We want to find the biaxial strain in the (0001) plane at which the basal-plane phonon-limited resistivity at 300 K of YB2 (P6/mmm) reaches 13.1 μΩ cm, within 0.1 μΩ cm. To answer this, we run r2SCAN calculations in the unnamed plane-wave code. We are restricted here to a fixed set of settings, namely -3.6, -2.4, -1.2 and 0 %.

Our starting point is 0 %. There the result is 14.2 μΩ cm.

Too high at the first, end-of-range setting. That leaves settings on one side only. The next, -2.4 %, gives 12.2 μΩ cm.

A straight line through the last two runs reaches the target at about -1.3 %. The nearest setting available is -1.2 %, which gives 13.1 μΩ cm.

This value is close enough to the target, so the search is finished.